**Biaxial strain in the (11-20) plane as a handle on the mean nearest-neighbour distance of YAl5N6 (P3m1)**

I looked for the biaxial strain in the (11-20) plane that brings the mean nearest-neighbour distance of YAl5N6 (P3m1) to 1.9487 Å, within 0.0020 Å, using PBE in Quantum ESPRESSO 7.5. Runs are limited to 0, +1.5, +3 and +4.5 %, and no other settings are available.

First run: +3 %, giving 1.9679 Å.

As the value is too high and stretching a crystal usually moves its atoms apart, the search shifts to +1.5 %. That run gave 1.9496 Å.

Good enough, as it's inside the tolerance, and the search ends there.